The aim is to find the pressure that brings the mean nearest-neighbour distance of In2TeSe (R3m) to 2.70 Å within 0.01 Å, using r2SCAN+rVV10 calculations performed in VASP. The available runs are restricted to the settings 0, 2, 4 and 8 GPa.

At 0 GPa, the first run yields 2.74 Å.

The last value was too high. Because pressure usually brings the atoms closer together, the search continued at 4 GPa, where the value is 2.69 Å.

This lies within the tolerance, and the search is complete after two runs.